Target band gap for CsRbCl2 (P4/mmm): a search over biaxial strain in the (001) plane

The question addressed is which biaxial strain in the (001) plane gives CsRbCl2 (P4/mmm) a band gap of 5.18 eV to within 0.01 eV. The answer comes from a series of RPBE calculations in PySCF. A prior relaxation with PBE provided the crystal structures on which these calculations are based. Calculations are limited to a fixed set of settings, namely -1, 0, +1 and +2 %.

The search begins at 0 %, where the calculation gives 5.16 eV. The value lies below the target. Since one run alone does not reveal the direction, a second run is made at +1 %, which gives 5.05 eV. Since the last change moved the value away from the target, the setting is taken to the other side, to −1 %. The result there is 5.22 eV. The settings −1 % and 0 % are neighbours among those available, and the target of 5.18 eV lies between their results, yet neither result falls within the tolerance. The closest is 0 %, with 5.16 eV. A straight line between the two results reaches the target at about −0.3 %.